The target is an ionisation energy of 4.82 eV ± 0.01 eV for PbSe (rock salt). The thickness of a film with (110) faces is varied, and each setting is evaluated with r2SCAN in the unnamed plane-wave code. These calculations start from structures relaxed with a different method, PBEsol. Only the settings 4.4, 8.7, 13.1 and 17.5 Å can be used for the runs.

An initial calculation at 8.7 Å resulted in 4.90 eV.
Being above the target, this value calls for a second run to show which way to go. At 17.5 Å, 4.76 eV was obtained.
With the target between the values at 8.7 Å and 17.5 Å, an intermediate setting of 13.1 Å was chosen. This yielded 4.82 eV.
The required value of 4.82 eV is reproduced within the tolerance. No further settings were tried.